This search uses PBE in Quantum ESPRESSO to find the strain along a shortest lattice vector under uniaxial stress at which PtTe2 (single layer) reaches a band gap of 0.67 eV within 0.01 eV. The available settings are 0, +0.75, +1.5 and +2.25 %. Any answer therefore has to be one of these values.

To start, we try 0 %, which gives 0.76 eV. With the starting setting at one extreme and its result too high, the remaining options all lay in one direction. Following that direction, +1.5 % was run next and gave 0.70 eV.

Assuming the result changes linearly through the last two runs, the target lies at about +2.25 %. Using the nearest possible setting, +2.25 %, we obtain 0.67 eV. The value is within the tolerance, which completes the search after three runs.

The table below lists every run described above, in the order in which it was made.

| strain (%) | band gap (eV) |
|---|---|
| 0 | 0.76 |
| 1.5 | 0.70 |
| 2.25 | 0.67 |